One at a time, 11 crystals that contain lead are calculated with TPSS in VASP 6.6.1 until one has a minimum direct gap of 2.654 eV, within 0.100 eV. All structures had first been relaxed, using PBEsol.

For all candidates the mean atomic mass is known beforehand:

| candidate | structure | mean atomic mass (u) |
|---|---|---|
| CaZr2PbO6 | Pmm2 | 52.57 |
| MgPbSeS | P3m1 | 85.63 |
| Hg3Pb2Te4Se | Imm2 | 160.55 |
| HfTiPb2O6 | P4/mmm | 73.68 |
| YbPbTe2 | R-3m | 158.86 |
| Pb4TeSe3 | R-3m | 149.16 |
| ZrHfPb2O6 | I4mm | 78.01 |
| TiSnPb2O6 | P4/mmm | 67.70 |
| Ba3V4Pb3S16 | C2/m | 67.32 |
| BaZr2PbO6 | Pmm2 | 62.30 |
| HfTiPb2O6 | P4mm | 73.68 |

For crystals that contain lead, earlier results link a higher mean atomic mass to lower values of minimum direct gap in most cases, which guides the choice of candidate. The first result, for YbPbTe2, is 1.477 eV. The value is too low, so MgPbSeS is tried next for its lower mean atomic mass of 85.63 u. It gives 1.909 eV. Too low. Moving to a lower mean atomic mass, the next candidate is BaZr2PbO6 (62.30 u), which yields 3.566 eV. The value is too high, so ZrHfPb2O6 is tried next for its higher mean atomic mass of 78.01 u. It gives 2.654 eV. This crystal is the one looked for, found after four runs.